**Which of the crystals of space group Cm that contain oxygen has the wanted maximum zone-centre phonon frequency without LO shift**

We look for a crystal among 12 crystals of space group Cm that contain oxygen with a maximum zone-centre phonon frequency without LO shift of 563.46 cm⁻¹. A result within 10.00 cm⁻¹ counts. Each candidate is calculated on its own with MACE-MPA-0 in MACE.

The table below lists the mean nearest-neighbour distance of each candidate. These values come from earlier calculations.

| candidate | mean nearest-neighbour distance (Å) |
|---|---|
| LaLuY2O6 | 2.259 |
| MgZn2SnO4 | 2.026 |
| LaLu3Y2O9 | 2.229 |
| MgSn5O6 | 2.142 |
| Lu2NbAlO7 | 1.895 |
| Lu3GaO6 | 2.046 |
| LaSb3O8 | 2.030 |
| LuAlGa2O6 | 1.872 |
| Ca2ZnCdO4 | 2.129 |
| ZnCdGe2O4 | 1.966 |
| VMn2BiO7 | 1.900 |
| CaZnO2 | 2.054 |

I used a trend from earlier results for crystals of space group Cm that contain oxygen. In these, a larger mean nearest-neighbour distance mostly comes with a lower maximum zone-centre phonon frequency without LO shift.

For Lu2NbAlO7, the first candidate, we get 889.46 cm⁻¹. That value is too high. We move to a larger mean nearest-neighbour distance and take LaLu3Y2O9, whose mean nearest-neighbour distance is 2.229 Å. The result is 590.28 cm⁻¹. We draw a straight line through the last two results. It meets the target at a mean nearest-neighbour distance of about 2.259 Å. The nearest remaining crystal is LaLuY2O6 (2.259 Å). Its result is 561.56 cm⁻¹. That matches the target of 563.46 cm⁻¹ within the tolerance. The search ends with this crystal.